Calculations with G0W0@PBEsol in VASP, made for one candidate at a time, are to find which of 11 crystals that contain sulfur has a minimum direct gap of 3.44 eV, within 0.09 eV. The crystal structures had been relaxed beforehand with PBEsol.

The following table gives the known mean atomic mass of every candidate.

```
candidate     structure  mean atomic mass (u)
MgS              P6_3mc                    28
KLiS             P4/nmm                    26
Li2S       antifluorite                    15
KS             P6_3/mmc                    36
Zn3CdS4           P-43m                    55
Rb2S       antifluorite                    68
Na2S       antifluorite                    26
K2BaS2            P-3m1                    56
ZnS            wurtzite                    49
ZnS         zinc blende                    49
CdZnS2             P3m1                    60
```

Among crystals that contain sulfur, a higher mean atomic mass has mostly gone together with a smaller minimum direct gap in earlier results, and the choice of candidates follows this trend.

1. The search starts with Na2S, which gives 4.21 eV.
2. Since the value is too high, KS is chosen next for its higher mean atomic mass of 36 u. It yields 3.63 eV.
3. The value exceeds the target, so the search moves to a higher mean atomic mass, taking ZnS (wurtzite) (49 u). Its result is 3.39 eV.

With 3.39 eV, ZnS (wurtzite) meets the target of 3.44 eV. The search took three runs.